**Adjusting thickness of a film with (001) faces to reach a target electron affinity in AgCl (rock salt)**

Target: an electron affinity of 5.148 eV for AgCl (rock salt), within 0.006 eV. Setting varied: thickness of a film with (001) faces. Method: LDA in CP2K. Structural relaxation was done separately, with PBE, ahead of the calculations reported here. Only the settings 8.4, 11.2, 14 and 16.8 Å can be used here, so any value in between has to be judged from these runs.

The first run, at 14 Å, gives 5.232 eV. The value is above the target. With only one point we cannot tell the direction, so we try 8.4 Å, which gives 5.145 eV. This falls inside the tolerance, so no further runs are needed. In total the search took two runs.